Matching a target transverse speed of sound within crystals that contain niobium

The aim was to identify which of 10 crystals that contain niobium had a transverse speed of sound of 2.8 km/s within 0.1 km/s. Candidates were calculated one after the other with PET-OMat-S in UPET 0.3.1.

The mean atomic mass, already known for every candidate, is listed in the following table.

| candidate | mean atomic mass (u) |
|---|---|
| TaNb5N6 (P-62m) | 60.8 |
| HfTaNbN3 (P2_1/m) | 82.4 |
| TaNbAl10Pt4 (Cmmm) | 82.7 |
| HfTi2Nb2C2N3 (Imm2) | 52.6 |
| TaNbN (P3m1) | 96.0 |
| NbVW2Si5 (Cm) | 72.4 |
| NbAl10Mo (R-3) | 38.2 |
| TiNbAl6 (P4/mmm) | 37.8 |
| ZrNb2CN2 (I4/mmm) | 52.8 |
| Hf2NbCN2 (Imm2) | 81.7 |

Earlier results for crystals that contain niobium showed that those with a higher mean atomic mass mostly had a lower transverse speed of sound. This trend guided the choice of candidates.

For NbAl10Mo, calculated first, the transverse speed of sound came out as 4.5 km/s. As the result was too high, Hf2NbCN2 followed, with a higher mean atomic mass of 81.7 u. It gave 3.6 km/s. This result was too high, so a crystal with a higher mean atomic mass was taken next: TaNbN, with 96.0 u, gave 2.7 km/s. This crystal was accordingly the one sought, and no further candidates were examined after three runs.